**Searching crystals that contain arsenic for a target Young's modulus**

This section searches 11 crystals that contain arsenic for a Young's modulus of 31.33 GPa, with a tolerance of 7.00 GPa. Each candidate is calculated in turn with PET-MAD-S 1.6 using UPET.

For each candidate, the mean nearest-neighbour distance is known from earlier calculations and is given below.

| candidate | mean nearest-neighbour distance (Å) |
|---|---|
| Al2Ga2SbAsP2 (Pm) | 2.42 |
| KSr2AsI2 (P-6m2) | 3.31 |
| Nb4AsP3 (P1) | 2.54 |
| Ga5As4P (I-4m2) | 2.43 |
| InB3As4 (P-43m) | 2.20 |
| Ga2AsN (P-4m2) | 2.14 |
| AlAs (NiAs type) | 2.63 |
| Al2AsP (P-3m1) | 2.56 |
| Ta2Nb2AsP3 (C2) | 2.54 |
| Be2SiSnSb3As (P1) | 2.40 |
| Al2GaIn5Sb2As6 (Pm) | 2.58 |

Among crystals that contain arsenic, a larger mean nearest-neighbour distance mostly goes with a smaller value of Young's modulus, according to earlier results. The search makes use of this.

The calculation for Be2SiSnSb3As, taken first, yields 94.02 GPa. This result is too high, so the next candidate has a larger mean nearest-neighbour distance: AlAs, with 2.63 Å. It gives 77.80 GPa. A straight line through the previous two results reaches the target at a mean nearest-neighbour distance of about 3.29 Å. Calculating KSr2AsI2, the closest remaining candidate at 3.31 Å, gives 29.14 GPa. This crystal fulfils the condition, which concludes the search.